Question: which of 11 crystals that contain vanadium has a maximum zone-centre phonon frequency without LO shift of 642.0 cm⁻¹, within 20.0 cm⁻¹? The maximum zone-centre phonon frequency without LO shift is calculated with SevenNet-0 in SevenNet 0.13.0, one candidate at a time. The mean nearest-neighbour distance of each candidate is known from earlier calculations. The table lists them.

\begin{tabular}{lrr}
\hline
candidate & structure & mean nearest-neighbour distance (Å) \\
\hline
NbVC & P2\_1/m & 2.0818 \\
VW3Si7Ge & Imm2 & 2.5806 \\
Nb2VPO10 & Pm & 1.7696 \\
Hf2Ti2VN5 & R3m & 2.1631 \\
VCo2NiSi2 & Pmc2\_1 & 2.3030 \\
Li2VAlO4 & P2/m & 2.0109 \\
VW7N8 & P3m1 & 2.1305 \\
Hf3VO8 & Cmmm & 2.0258 \\
Ti2NbVO8 & Pmmm & 1.9846 \\
TaNb3V2C6 & C2/m & 2.1528 \\
Ca2VFeO6 & P4/mmm & 2.0399 \\
\hline
\end{tabular}

For crystals that contain vanadium, earlier results indicate that the maximum zone-centre phonon frequency without LO shift is mostly lower where the mean nearest-neighbour distance is larger. The search uses this to decide which candidate to try.

Run 1 is VW7N8. Its maximum zone-centre phonon frequency without LO shift comes out as 862.1 cm⁻¹. Too high, so the search moves to a larger mean nearest-neighbour distance. VCo2NiSi2 has 2.3030 Å and gives 441.4 cm⁻¹. A linear estimate from the last two results gives a mean nearest-neighbour distance of about 2.2207 Å. The nearest candidate left is Hf2Ti2VN5 (2.1631 Å). Result: 537.7 cm⁻¹. Below the target. A smaller mean nearest-neighbour distance is needed, so TaNb3V2C6 comes next, with 2.1528 Å. Its result is 629.7 cm⁻¹. That matches 642.0 cm⁻¹. Search done after four runs.